The aim was to find which of 10 crystals that contain nickel had a Debye temperature of 406 K, within 9 K. The Debye temperature was calculated with MACE-MPA-0 in MACE, one candidate at a time. The candidates and their known values of mean atomic mass were as follows.

| candidate | structure | mean atomic mass (u) |
|---|---|---|
| NiTc3 | Cu3Au type | 87.42 |
| CoNiB | Fmmm | 42.81 |
| CoNi5Pt2 | Immm | 92.82 |
| Ni2AgSn | Pmm2 | 85.99 |
| NiRu2Si2Ge | P4/mmm | 64.94 |
| NiIr | Imma | 125.46 |
| CoNi2TeO6 | R3 | 39.99 |
| NiPdGe | Amm2 | 79.25 |
| TiFe2Co2Ni7 | P-4m2 | 57.36 |
| NbNi4P2 | P4_2/mnm | 55.66 |

For crystals that contain nickel, earlier results showed that the Debye temperature was mostly lower where the mean atomic mass was higher. The search made use of this. The search started with CoNiB, for which the result was 588 K. The value lay above the target. NiTc3, with a higher mean atomic mass of 87.42 u, was calculated next and gave 462 K. This was too high, so a crystal with a higher mean atomic mass came next: CoNi5Pt2, with 92.82 u. It gave 400 K. This crystal met the tolerance, and the search stopped after three runs.